### Using the pressure to bring the lattice parameter c of Ti2Sn (P6_3/mmc) to a wanted value

Suppose we need Ti2Sn (P6_3/mmc) with a lattice parameter c of 5.4623 Å, within 0.0070 Å. Which pressure achieves this? Calculations with PBEsol in VASP will tell. Calculations are available only at the following settings: 0, 2.5, 5, 7.5 and 10 GPa.

At 10 GPa, the first result is 5.4301 Å. Physics tells us that pressure usually shortens the lattice parameters. With the current value too low, the search moves to 5 GPa, which gives 5.4917 Å. From a linear estimate based on the last two results, the target lies near 7.4 GPa. At 7.5 GPa, the closest setting, the result is 5.4598 Å. The search ends at 7.5 GPa with 5.4598 Å, after three runs.